The aim is to find the biaxial strain in the (0001) plane that gives AlB2 (P6/mmm) a maximum zone-centre phonon frequency without LO shift of 1010 cm⁻¹, to within 10 cm⁻¹. Runs with PBEsol in Quantum ESPRESSO settle the question. Runs are available only at the following settings: -4.5, -3, -1.5 and 0 %.

The search starts at −3 %, which gives 1107 cm⁻¹. The value is above the target, and a single run cannot tell the direction. A second run at −1.5 % gives 1044 cm⁻¹. The last two runs, joined by a straight line, give an estimate of about −0.7 %. The next run therefore goes to 0 %, the nearest available setting, giving 985 cm⁻¹. Between −1.5 % and 0 % there is no available setting, and neither of them comes within the tolerance of the target. The target, 1010 cm⁻¹, still lies between their two results. The closer of the pair is 0 %, at 985 cm⁻¹, and a straight-line estimate places the target at about −0.6 %.

For reference, here are all the runs described above, in the order they were carried out.

| strain (%) | max. phonon at Γ, no LO shift (cm⁻¹) |
|---|---|
| −3 | 1107 |
| −1.5 | 1044 |
| 0 | 985 |